# The minimum direct gap of InGaZnO4 (R3m) as a function of strain along [11-20] under uniaxial stress

The goal is a minimum direct gap of 1.069 eV for InGaZnO4 (R3m), with a tolerance of 0.005 eV. We vary the strain along [11-20] under uniaxial stress and calculate each case with PBEsol in the unnamed code. Runs can only be made at -4.5, -3, -1.5 and 0 %.

Our first run is at 0 %. It yields 1.173 eV. The first setting tried was the outermost one available. The value it produced was too high. Only one direction is left open. The next run uses −3 % and returns 1.107 eV. The last two runs define a straight line. It meets the target at about −4.7 %, so we take the nearest setting, −4.5 %. The result is 1.069 eV. This meets the target of 1.069 eV within the tolerance. The search took three runs.